Calculations with SevenNet-0 in SevenNet are used to find which of 10 crystals of four elements has a Debye temperature of 397.1 K to within 10.0 K, treating one candidate at a time.

For all candidates, the mean atomic mass is available beforehand, as listed below.

<table>
<tr><th>candidate</th><th>structure</th><th>mean atomic mass (u)</th></tr>
<tr><td>HfTi2NbO8</td><td>Pmmm</td><td>41.3</td></tr>
<tr><td>TaWCN</td><td>P-6m2</td><td>97.7</td></tr>
<tr><td>ScAl2InO6</td><td>R3</td><td>31.0</td></tr>
<tr><td>ZnCdSi2Bi4</td><td>I-4</td><td>133.7</td></tr>
<tr><td>YFeNi2Pt2</td><td>Amm2</td><td>108.7</td></tr>
<tr><td>Mg2SiGeN4</td><td>P2_1</td><td>25.7</td></tr>
<tr><td>SrAs2H4O8</td><td>P-1</td><td>24.6</td></tr>
<tr><td>Hf3Co4Ni2Si6</td><td>F222</td><td>70.5</td></tr>
<tr><td>Mn2ZnAl4Ni</td><td>Pmmm</td><td>42.7</td></tr>
<tr><td>TiTa3Cr2C6</td><td>P3</td><td>63.9</td></tr>
</table>

Earlier results show a trend for crystals of four elements: those with a higher mean atomic mass mostly have a lower Debye temperature. Candidates are chosen with this in mind.

Beginning with ScAl2InO6, the calculation yields a Debye temperature of 634.9 K. Since the value exceeds the target, the next candidate should have a higher mean atomic mass. The calculation for Hf3Co4Ni2Si6, whose mean atomic mass is 70.5 u, gives 329.7 K. On a linear estimate from the last two results, the target corresponds to a mean atomic mass of about 61.8 u. The nearest remaining candidate is TiTa3Cr2C6, with 63.9 u. It gives 325.6 K. The result for TiTa3Cr2C6 moved away from the target, contrary to the rule of thumb, which shows that the mean atomic mass is not the only factor. The search continues. Because the result lies below the target, the choice falls on a crystal with a lower mean atomic mass, namely Mn2ZnAl4Ni (42.7 u). The calculated value is 398.4 K. This satisfies the tolerance, so the crystal is the one sought. The search required four runs in total.